**Finding the pressure that gives WMo3Se2S6 (Imm2) a desired volume per atom**

The question here is at which pressure the volume per atom of WMo3Se2S6 (Imm2) reaches 18.6 Å³, within 0.1 Å³. Calculations with r2SCAN+D3(BJ) in VASP are used to answer it. Calculations are available only at the following settings: 0, 0.5, 1 and 2 GPa.

A first calculation at 1 GPa yields 18.2 Å³. With the result too low, we can rely on a simple physical fact: pressure lowers the volume per atom. The setting that this suggests next is 0.5 GPa, and it gives 18.4 Å³. From a linear estimate based on the last two runs, the target should be reached near 0.00 GPa. The closest setting we can use is 0 GPa, and it yields 18.6 Å³. With that, the target is met within the tolerance, and the search ends.